The task is to bring the mean nearest-neighbour distance of Fe2NiPt (Pmmm) to 2.5474 Å, within 0.0020 Å, by changing the biaxial strain in the (010) plane. Each run is a MACE-MPA-0 calculation in MACE. The available settings are -1.6, -0.8, 0, +0.8 and +1.6 %. Runs at any other setting are not possible.

The first run, at 0 %, gives 2.5429 Å.

The last run gives a value that is too low. The next setting follows from the fact that stretching a crystal usually moves its atoms apart. It is +0.8 %, and it gives 2.5532 Å.

The search ends without a match. The settings 0 % and +0.8 % are next to each other, and 2.5474 Å lies between their results. Both miss the tolerance. 0 % comes closest, at 2.5429 Å. Linear interpolation between the two gives about +0.35 %.